Setting the minimum direct gap of WS2 (R3m) through the number of layers

The goal is a minimum direct gap of 1.908 eV for WS2 (R3m), within 0.008 eV. We look for the number of layers that gives it. The runs use r2SCAN+D3(BJ)-ATM in the unnamed plane-wave code. Nothing between the listed points is computed. The available settings are 1, 2, 3 and 4 layers.

The search begins at 4 layers, which gives 1.805 eV.

At the extreme setting used first, the computed value is too low. The remaining settings lie on a single side, and 2 layers is taken next. It gives 1.910 eV.

That result falls inside the tolerance. The search ends here, with two runs in total.